### Setting the shortest interatomic distance of Ga2O3 (corundum) through the pressure

For Ga2O3 (corundum), we look for the pressure giving a shortest interatomic distance of 1.861 Å, accepting results within 0.008 Å. The calculations use r2SCAN in the unnamed code. Calculations can be carried out only at -2, -1, 0, 3, 7, 15, 30, 50, 75 and 100 GPa, so any answer is restricted to these settings.

We start at 0 GPa, which gives 1.925 Å. At this point the result is too high. It is known that pressure usually brings the atoms closer together, so the search moves to 30 GPa, obtaining 1.861 Å. The result is close enough to 1.861 Å, and the search stops here after two runs.